A search for a wanted electron affinity among films with (11-20) faces

There are 12 films with (11-20) faces to choose from. The aim is an electron affinity of 4.91 eV, within 0.07 eV. Candidates are calculated one after the other with r2SCAN in VASP 6.6.1. The geometries come from an earlier relaxation with PBEsol, a separate method.

We already have the band gap of each candidate from earlier calculations. The values are as follows.

<table>
<tr><th>candidate</th><th>crystal structure</th><th>film</th><th>band gap (eV)</th></tr>
<tr><td>Zn3CdO4(11-20)</td><td>P3m1</td><td>6.6 Å</td><td>1.49</td></tr>
<tr><td>Ag6TeO6(11-20)</td><td>R-3</td><td>5.1 Å</td><td>0.15</td></tr>
<tr><td>Pb5TeSe4(11-20)</td><td>R-3m</td><td>8.7 Å</td><td>1.25</td></tr>
<tr><td>AlGa4As3P2(11-20)</td><td>R3m</td><td>7.9 Å</td><td>1.35</td></tr>
<tr><td>B2PN(11-20)</td><td>P3m1</td><td>8.6 Å</td><td>1.05</td></tr>
<tr><td>AlInAsP(11-20)</td><td>R3m</td><td>10.2 Å</td><td>1.18</td></tr>
<tr><td>MgS2(11-20)</td><td>R-3m</td><td>3.9 Å</td><td>2.12</td></tr>
<tr><td>CdS(11-20)</td><td>wurtzite</td><td>8.2 Å</td><td>2.34</td></tr>
<tr><td>Al2PN(11-20)</td><td>R3m</td><td>3.4 Å</td><td>3.14</td></tr>
<tr><td>MgO2(11-20)</td><td>R-3m</td><td>4.8 Å</td><td>2.52</td></tr>
<tr><td>Mg2SeS(11-20)</td><td>R-3m</td><td>3.8 Å</td><td>2.43</td></tr>
<tr><td>SiGe4Sn(11-20)</td><td>P3m1</td><td>4.1 Å, H-capped</td><td>2.14</td></tr>
</table>

For films with (11-20) faces, earlier results link band gap and electron affinity. When the band gap is larger, the electron affinity is mostly smaller. This guides the search. First, AlInAsP(11-20) is calculated. Its electron affinity is 4.28 eV. The result is too low. The search moves to a smaller band gap. The next candidate is Ag6TeO6(11-20), at 0.15 eV. It yields 4.86 eV. This is within the tolerance of the target. This crystal is the one we were looking for.